# A target substitution energy among indium-doped crystals

I wanted one of 13 indium-doped crystals with a substitution energy of 2.728 eV, within 0.100 eV. The candidates were calculated one by one with r2SCAN in VASP. Earlier calculations give the following change in volume per atom for the candidates:

```
candidate    crystal structure                      defect  change in volume (%)
TiNb2MoSi8                C222  In-doped, cell of 24 atoms                  2.81
ZrAl2                 P6_3/mmc  In-doped, cell of 36 atoms                  0.99
CsCdBr3               P6_3/mmc  In-doped, cell of 30 atoms                  1.20
Hf2Ge                   I4/mcm  In-doped, cell of 24 atoms                  2.01
ZrPdSn            half-Heusler  In-doped, cell of 24 atoms                  0.25
RbCdF3        cubic perovskite  In-doped, cell of 35 atoms                  0.77
Ag                         fcc  In-doped, cell of 27 atoms                  1.07
Ni4Pd3SiGe4               I4mm  In-doped, cell of 24 atoms                  3.34
HfZn2              cubic Laves  In-doped, cell of 24 atoms                  2.22
SiGe3Sn2                  P3m1  In-doped, cell of 24 atoms                 -0.21
ZnHgS2                    P3m1  In-doped, cell of 36 atoms                  2.51
Al3Cu2                   P-3m1  In-doped, cell of 30 atoms                  4.29
SiGeO4                    Cmmm  In-doped, cell of 24 atoms                  5.49
```

The earlier results for indium-doped crystals point to a trend: a larger change in volume per atom mostly goes along with a higher substitution energy. That's what guides the choice here.

1. Starting with In-doped CsCdBr3, the calculated substitution energy is 0.985 eV.
2. That's too low, so next is a crystal with a larger change in volume per atom: In-doped Ni4Pd3SiGe4, at 3.34 %. It gives 1.288 eV.
3. The value falls short, so the search moves to a larger change in volume per atom. In-doped SiGeO4, with 5.49 %, comes out at 3.408 eV.
4. Going by a straight line through the last two results, the target sits at roughly 4.80 % in change in volume per atom. Next is In-doped Al3Cu2 (4.29 %), the closest match left, at 2.752 eV.

It's within the tolerance, so this is the one. Total: four runs.